Our question is simple to state: what biaxial strain in the (100) plane brings the volume per atom of V3CrO8 (C2/m) to 9.81 Å³, to within 0.02 Å³? Calculations with PBE in VASP 6.6.1 will tell us. Runs are available at -1.5, 0, +1.5 and +3 % and at no other settings.

Our starting point is 0 %, which gives 9.94 Å³.

It helps to recall that stretching a crystal usually gives it more volume. With the value too high, this points us toward -1.5 %, which gives 9.81 Å³.

We are now close enough to the target of 9.81 Å³, and the search is complete after two runs.